Using PBEsol in VASP, I searched for the pressure at which HfMoSe5 (I4mm) has a density of 4.11 g/cm³, within 0.02 g/cm³. Runs were only possible at 0, 1, 2 and 3 GPa, so the answer is limited to those points.

The first run, at 2 GPa, gives 4.22 g/cm³.

Here the physics helps: pressure raises the density. With the current value too high, the search moves to 0 GPa, giving 4.02 g/cm³.

Linearly, the last two runs point to about 0.9 GPa. I used 1 GPa, the nearest setting, and got 4.11 g/cm³.

Close enough: the result is within tolerance, and three runs were needed in total.